The question is which shear strain between [110] and [001] brings the Fermi velocity of ZrC (rock salt) to 5.416 ×10⁵ m/s, within 0.008 ×10⁵ m/s. Calculations with revPBE in SIESTA 5.4.2 answer it. Runs are available only at 0, +1.12, +2.25 and +3.38 %.

Run 1 at 0 % yields 5.626 ×10⁵ m/s.

Run one sat at the edge of the available settings and came out too high. With one side left to search, +2.25 % is next. Result: 5.441 ×10⁵ m/s.

The step was in the right direction but too small. At +3.38 %, further along, the result is 5.421 ×10⁵ m/s.

This meets the target of 5.416 ×10⁵ m/s within tolerance, so no further runs are needed.

All runs described above are listed below in the order performed.

| strain (%) | mean Fermi velocity (×10⁵ m/s) |
|---|---|
| 0 | 5.626 |
| 2.25 | 5.441 |
| 3.38 | 5.421 |